# Searching over the pressure for a wanted elastic constant C12 in PdTe2 (CdI2 type)

The question is at what pressure the elastic constant C12 of PdTe2 (CdI2 type) equals 55.3 GPa, give or take 0.4 GPa. Each run is a PBEsol calculation in VASP 6.6.1. Only a fixed set of settings can be run here: 0, 0.5, 1 and 2 GPa.

The search begins at 0 GPa, with a result of 54.2 GPa. Too low on the first run, at the edge of the range. Only one direction is left to search. With 1 GPa, the result is 58.4 GPa. Since the target falls between 0 GPa and 1 GPa, we try 0.5 GPa, in between, and get 56.2 GPa. No available setting hits 55.3 GPa. It lies between the results of the neighbouring settings 0 GPa and 0.5 GPa, and both miss the tolerance. Closest is 0.5 GPa at 56.2 GPa. By linear interpolation, the target would be reached at about 0.27 GPa.